At which pressure does the minimum direct gap of NbFeSb (half-Heusler) reach 1.26 eV, within 0.01 eV? We answer this with PBEsol calculations in VASP 6.6.1. Runs can be performed at 0, 3, 6 and 12 GPa, but not at any intermediate setting.

A first run at 0 GPa gives 1.23 eV. A value that is too low at an end setting leaves only one direction open. Moving that way, we try 3 GPa next and find 1.26 eV. This lies within the tolerance, which completes the search.